For Al2PN (P-4m2), I searched for the biaxial strain in the (110) plane that brings the minimum optical phonon frequency to 201.19 cm⁻¹ ± 0.40 cm⁻¹. All runs used PBE in SIESTA. My runs are restricted to a fixed set of settings, namely 0, +0.8, +1.6 and +2.4 %.

I started at 0 % and obtained 206.65 cm⁻¹.

Because the first result was too high at the extreme setting, only one side of the range is left to search. I took +1.6 % next and obtained 201.09 cm⁻¹. The result lies within the tolerance of the target, so no further runs are needed.